The aim is the biaxial strain in the (0001) plane that brings the mean nearest-neighbour distance of Al2O3 (R-3c) to 1.862 Å, within 0.001 Å. Calculations with PBEsol in VASP answer this. Computations were restricted to 0, +0.75, +1.5 and +2.25 %.

Starting at +2.25 %, the result is 1.888 Å. Because stretching a crystal usually moves its atoms apart, a value that is too high calls for +1.5 %. This gives 1.879 Å. A straight line through the last two runs reaches the target at about +0.08 %. The nearest available setting, 0 %, gives 1.862 Å. This meets the target within tolerance, which ends the search.